Which of 9 films with (110) faces has an electron affinity of 2.265 eV, within 0.100 eV? The electron affinity is calculated with PBE+D3(BJ) in SIESTA 5.4.2 for one candidate at a time.

For each candidate, the band gap is known from earlier calculations and is given below.

```
candidate     crystal structure                    film  band gap (eV)
AlP(110)            zinc blende                   5.8 Å           0.43
KNa2Cl3(110)                  –  8 Å, Na at the surface           3.51
Li2O(110)          antifluorite                  14.7 Å           3.83
InP(110)            zinc blende                   8.3 Å           1.38
Ba2AgSb(110)            Heusler                  14.8 Å           0.21
Rb2KCl3(110)                  –  8 Å, Rb at the surface           4.69
CaGeN2(110)               I-42d                   7.7 Å           1.81
SnC(110)            zinc blende         5.3 Å, H-capped           2.37
KCl(110)                      –   8 Å, K at the surface           4.54
```

Within films with (110) faces, earlier results link a larger band gap to a smaller value of electron affinity in most cases. The candidates are chosen accordingly.

The search starts with Li2O(110), whose electron affinity comes out as 1.034 eV. This result is too low, so the next candidate has a smaller band gap: SnC(110), with 2.37 eV. It gives 2.325 eV. This is the crystal that was looked for, and the search ends.